Finding the biaxial strain in the (010) plane that gives HfWO5 (Pmn2_1) the wanted in-plane stress

We're searching for the biaxial strain in the (010) plane that gives HfWO5 (Pmn2_1) an in-plane stress of −4.12 GPa, plus or minus 0.40 GPa, by running PBEsol in VASP at several settings. Runs exist for -1, -0.5, +0.5 and +1 %. Those are the only settings we can pick from.

The first run, at +1 %, gives 3.86 GPa.

The value so far is too high. We know that more stretching needs more tensile stress, so the next setting should lie on the side that corrects this. That points to +0.5 %, which gives 2.00 GPa.

A linear estimate from the last two points puts the target near −1.15 %. So we go to −1 %, the closest available setting, and get −4.37 GPa.

This result is within the tolerance, which ends the search.